For Sr2TiNbO6 (P4/mmm), the mean nearest-neighbour distance should reach 2.1426 Å, within 0.0040 Å. The biaxial strain in the (001) plane needed is found with MACE-MPA-0 in MACE. The choice is limited to -3, -1.5, 0, +1.5 and +3 %, since runs are possible only there.

The first run, at 0 %, gives 2.1650 Å. The value so far is too high. Since stretching a crystal usually moves its atoms apart, the next setting is -1.5 %, which gives 2.1414 Å. That is close enough to 2.1426 Å. The search needed two runs in all. Between the runs, exactly 2.1426 Å corresponds to about -1.42 %.